**The strain along [110] under uniaxial stress at which WO3 (P4/nmm) has the wanted maximum zone-centre phonon frequency without LO shift**

I looked for the strain along [110] under uniaxial stress at which the maximum zone-centre phonon frequency without LO shift of WO3 (P4/nmm) hits 994 cm⁻¹ (tolerance 3 cm⁻¹), using PBE in CP2K 2026.2. Runs are only available at 0, +1, +2 and +3 %.

First run at 0 %, result 1027 cm⁻¹. The value from the first run, at the edge of the available settings, is too high. That leaves one direction only, and +1 % gives 1002 cm⁻¹.

Not far enough yet. Going further, to +2 %, gives 985 cm⁻¹. +1 % and +2 % sit next to each other and their results straddle 994 cm⁻¹, but both fall outside the tolerance. The nearer one is +1 %, at 1002 cm⁻¹. A linear estimate between them gives roughly +1.5 %.